We wish to determine the thickness of a film with (010) faces for which CoNiRu (Imm2) has a density of states near the Fermi level of 2.42 states/eV per atom, allowing a tolerance of 0.04 states/eV per atom. Each trial is a calculation with LDA, carried out in SIESTA. All structures entered the calculations in the form obtained from an earlier relaxation with PBEsol. The search is restricted to the settings at which runs can be performed, namely 3.5, 5.3, 7.1 and 8.8 Å.

We begin at 7.1 Å, which yields 1.77 states/eV per atom.

This is too low. With a single run the direction is not yet known, so a second run is made at 8.8 Å. It gives 1.64 states/eV per atom.

The last step went in the wrong direction, so the next run is made on the other side, at 5.3 Å. It gives 1.78 states/eV per atom.

The last step went in the right direction but not far enough, so we go further, to 3.5 Å. This gives 2.41 states/eV per atom.

This value is close enough to 2.42 states/eV per atom, and the search is complete after four runs.

All of the runs described so far are summarised below in the order of their execution.

```json
[
  {"thickness (Å)": 7.1, "DOS within 0.2 eV of the Fermi level (states/eV per atom)": 1.77},
  {"thickness (Å)": 8.8, "DOS within 0.2 eV of the Fermi level (states/eV per atom)": 1.64},
  {"thickness (Å)": 5.3, "DOS within 0.2 eV of the Fermi level (states/eV per atom)": 1.78},
  {"thickness (Å)": 3.5, "DOS within 0.2 eV of the Fermi level (states/eV per atom)": 2.41}
]
```